Using MACE-MPA-0 in MACE, I searched for the share of N replaced by C that gives Ta3Nb4VN8 (Cm) a volume per atom of 10.7 Å³, within 0.1 Å³. I could only run the calculations at 0, 25, 62.5, 75 and 100 %.

The first run, at 25 %, gives 10.9 Å³. That is too high, and from one run I cannot tell which way to go, so I make a second run at 62.5 %. It gives 11.2 Å³. The direction was wrong. At 0 %, on the other side, I get 10.7 Å³. This result is within the tolerance, which ends the search after three runs.